We searched for the biaxial strain in the (001) plane that brought the band gap of LaScSi2O7 (C2) to 4.67 eV, within 0.01 eV, using PBE calculations performed with GPAW. The grid of settings comprised -3, -2, -1 and 0 % only.

The first run, at 0 %, gave 4.58 eV. A value that was too low came from the first run, which used an extreme setting. The remaining settings all lay on one side, so -2 % was taken next, with a result of 4.67 eV. This agreed with the target of 4.67 eV within the tolerance, and no more runs were needed after two runs.